### Band gap of sheets that contain hafnium: screening for a target value

Task: among 8 sheets that contain hafnium, find one with a band gap of 1.32 eV ± 0.05 eV. Candidates are calculated one by one with PW91 in GPAW 26.7.0. Earlier calculations give the mean nearest-neighbour distance of all candidates. They are collected in the following table.

```
candidate	mean nearest-neighbour distance (Å)
HfBiCl	2.794
HfS2	2.556
HfSnSe3S	2.628
ZrHf2Se6	2.688
ZrHf2S6	2.557
HfTeSe	2.770
ZrHf2Se3S3	2.597
HfTe2	2.896
```

Previous results show that, for sheets that contain hafnium, the mean nearest-neighbour distances and band gaps mostly move in opposite directions: a larger mean nearest-neighbour distance goes with a smaller band gap. The choice was made accordingly. For ZrHf2Se6, taken first, the band gap is found to be 0.58 eV. Since the result is too low, HfS2 follows, its mean nearest-neighbour distance being smaller at 2.556 Å. It gives 1.31 eV. The crystal sought is therefore this one. No further candidates were examined.